Target: a density of 17.5 g/cm³ within 0.3 g/cm³, among 16 crystals that contain tungsten. Each candidate is calculated in turn with EAM in LAMMPS. Each candidate with its mean atomic mass, known beforehand:

<table>
<tr><th>candidate</th><th>structure</th><th>mean atomic mass (u)</th></tr>
<tr><td>W4Mo</td><td>R-3m</td><td>166.3</td></tr>
<tr><td>TaW</td><td>P2/m</td><td>182.4</td></tr>
<tr><td>AgW3</td><td>Cmmm</td><td>164.8</td></tr>
<tr><td>TiW</td><td>Cmmm</td><td>115.9</td></tr>
<tr><td>PtW2</td><td>fluorite</td><td>187.6</td></tr>
<tr><td>W2Mo</td><td>I4/mmm</td><td>154.5</td></tr>
<tr><td>CoW7</td><td>C2/m</td><td>168.2</td></tr>
<tr><td>W3Mo2</td><td>I4/mmm</td><td>148.7</td></tr>
<tr><td>TiW3</td><td>C2/m</td><td>149.8</td></tr>
<tr><td>TaWMo2</td><td>P2/m</td><td>139.2</td></tr>
<tr><td>TiW</td><td>R3</td><td>115.9</td></tr>
<tr><td>AgW2</td><td>CdI2 type</td><td>158.5</td></tr>
<tr><td>NiW4</td><td>Fmmm</td><td>158.8</td></tr>
<tr><td>TaCoW</td><td>P3m1</td><td>141.2</td></tr>
<tr><td>TaW</td><td>Fd-3m</td><td>182.4</td></tr>
<tr><td>TiW</td><td>P2_1/m</td><td>115.9</td></tr>
</table>

For crystals that contain tungsten, earlier results link a higher mean atomic mass mostly to a higher density. The choice of candidates follows this.

1. First candidate: TiW3, 15.3 g/cm³.
2. Since the result falls short, the next pick has a higher mean atomic mass: CoW7 at 168.2 u, yielding 17.9 g/cm³.
3. A straight line through the last two results puts the target at a mean atomic mass of about 165.4 u. Nearest among those left is AgW3 (164.8 u), giving 16.5 g/cm³.
4. Below the target, so a higher mean atomic mass is tried next. W4Mo, at 166.3 u, gives 17.4 g/cm³.

Close enough to 17.5 g/cm³, so this is the crystal sought.